Identifying a crystal with a specified electron affinity among films with (100) faces

The task is to identify, among 12 films with (100) faces, one with an electron affinity of 3.87 eV within 0.05 eV. Calculations with HSE06@PBE in GPAW are carried out for one candidate at a time. The structures used here were relaxed beforehand with PBEsol.

The band gap of each candidate is known from earlier calculations and is listed below.

| candidate | crystal structure | film | band gap (eV) |
|---|---|---|---|
| AlIn2SbP2(100) | Imm2 | 4.2 Å | 2.05 |
| Zn2HgSe3(100) | Imm2 | 8.2 Å | 2.22 |
| Al5As3P2(100) | Imm2 | 7.9 Å | 1.95 |
| CdPbSe2(100) | Pmn2_1 | 8.1 Å | 1.82 |
| LiInO2(100) | I4_1/amd | 4.3 Å | 3.20 |
| SiO2(100) | Pna2_1 | 5.1 Å | 7.50 |
| MgF2(100) | rutile | 9.3 Å | 8.74 |
| LiGaS2(100) | Pmn2_1 | 13.3 Å | 3.34 |
| Al2InAs3(100) | I-4m2 | 8.2 Å | 1.67 |
| Mg2HgTe2Se(100) | Imm2 | 6.7 Å | 2.32 |
| LiGaSeS(100) | Pmn2_1 | 7.8 Å | 3.12 |
| Zn2HgSeS2(100) | Imm2 | 3.9 Å | 3.03 |

The choice among the candidates draws on earlier results for films with (100) faces, in which those with a larger band gap mostly have a smaller electron affinity.

The first candidate is Mg2HgTe2Se(100), whose electron affinity comes out as 3.52 eV. The last result is too low, so a crystal with a smaller band gap was taken next: Al2InAs3(100), with a band gap of 1.67 eV. It gave 3.85 eV. This crystal meets the requirement, and the search is accordingly closed.